This section searches for the share of Zn replaced by Mg that gives ZnSiN2 (Pna2_1) a band gap of 4.01 eV, with a tolerance of 0.03 eV. All runs use BLYP, as implemented in SIESTA. The available settings are limited to 0, 25, 50, 75 and 100 %.

A first calculation at 25 % gives 3.33 eV. The result is too low. With only one point the direction is unknown, so the next run is at 50 %, giving 3.39 eV.

The change was in the right direction, though too small, so 75 % is tried next, with 3.62 eV. Moving further in the same direction, to 100 %, gives 4.01 eV. This run is within the tolerance, and the search concludes after four runs.